### Searching among crystals of space group R3m for a set value of density

We look for a crystal among 10 crystals of space group R3m whose density is 7.3 g/cm³, to within 0.2 g/cm³. Each candidate is calculated in turn, using PET-MAD-S 1.6 in UPET. The known mean atomic mass of each candidate is given in the following table.

| candidate | mean atomic mass (u) |
|---|---|
| BaHfBiSb | 161.6 |
| Mo3N2 | 63.2 |
| SiGe2C2 | 39.5 |
| TiSiC2 | 25.0 |
| Rb2K2ZnP2 | 53.8 |
| CsKGe2I6 | 107.9 |
| GaBAsN | 42.4 |
| Ge4Sn2Pb3C | 116.2 |
| ZrTiPb2O6 | 64.9 |
| Sr2ClF3 | 44.6 |

Earlier results indicate a rule for crystals of space group R3m. Those with a higher mean atomic mass mostly show a higher density. The search relies on this rule.

1. The first candidate is Rb2K2ZnP2. Its density comes out as 2.5 g/cm³.
2. The result falls short of the target. So we choose BaHfBiSb, whose mean atomic mass is higher at 161.6 u. Its result is 8.1 g/cm³.
3. The value is above the target. The next candidate needs a lower mean atomic mass. Ge4Sn2Pb3C has 116.2 u and gives 6.8 g/cm³.

The search does not find the wanted crystal. Its mean atomic mass is expected between 116.2 u and 161.6 u, according to the results and the guiding rule. No untried candidate has a mean atomic mass in that interval. The best result so far belongs to Ge4Sn2Pb3C, with 6.8 g/cm³. This conclusion rests on three runs in total.